The question addressed here is at which biaxial strain in the (001) plane the volume per atom of BaMg2Pb2 (P4/nmm) reaches 30.067 Å³, within 0.040 Å³. It is answered by PBEsol calculations in VASP. Only the settings -0.75, 0, +0.75 and +1.5 % are accessible to the calculations.

Starting at 0 %, the calculation returns 29.794 Å³. The current value is too low. It is known that stretching a crystal usually gives it more volume. The search therefore moves to +1.5 %, which yields 30.277 Å³. A straight line through the last two runs reaches the target at about +0.85 %. The nearest available setting, +0.75 %, gives 30.051 Å³. With this result inside the tolerance, the search ends.